The question is which of 12 crystals that contain germanium reaches a bulk modulus of 88.1 GPa, give or take 6.0 GPa. Each candidate gets its own MACE-MPA-0 calculation in MACE.

Let's start from what we have: the formation energy of every candidate, known from earlier calculations.

```json
[
  {"candidate": "GeTeO4 (Cmmm)", "formation energy (eV/atom)": -1.2981},
  {"candidate": "CdSiGeSnO7 (P1)", "formation energy (eV/atom)": -2.0255},
  {"candidate": "Ni4Si3Ge (Pm)", "formation energy (eV/atom)": -0.4573},
  {"candidate": "MgGeSbAs (Ama2)", "formation energy (eV/atom)": -0.1185},
  {"candidate": "GeSn3C2 (C222_1)", "formation energy (eV/atom)": 0.6214},
  {"candidate": "Si2Ge3Pb (Cm)", "formation energy (eV/atom)": 0.1706},
  {"candidate": "Si2Ge2SnPb (Cm)", "formation energy (eV/atom)": 0.1804},
  {"candidate": "Hf2SiGeO8 (Cmmm)", "formation energy (eV/atom)": -2.8881},
  {"candidate": "Si2GeSn (P-4m2)", "formation energy (eV/atom)": 0.1083},
  {"candidate": "Hf2SiGeO8 (Pmmm)", "formation energy (eV/atom)": -2.8260},
  {"candidate": "SiGePb (Cm)", "formation energy (eV/atom)": 0.2518},
  {"candidate": "Ge4Te2SeS (C2/m)", "formation energy (eV/atom)": -0.1409}
]
```

Looking at earlier results for crystals that contain germanium, we see that a higher formation energy usually comes with a lower bulk modulus. That tells us where to look.

We begin with Hf2SiGeO8 (Cmmm) and get a bulk modulus of 212.0 GPa. Too high. Next is Ni4Si3Ge, whose formation energy is higher at -0.4573 eV/atom, and it gives 156.8 GPa. Since the result is above the target, we pick GeSn3C2 with its higher formation energy of 0.6214 eV/atom. That gives 90.6 GPa. That matches the target of 88.1 GPa within the tolerance, so this crystal is the one we wanted.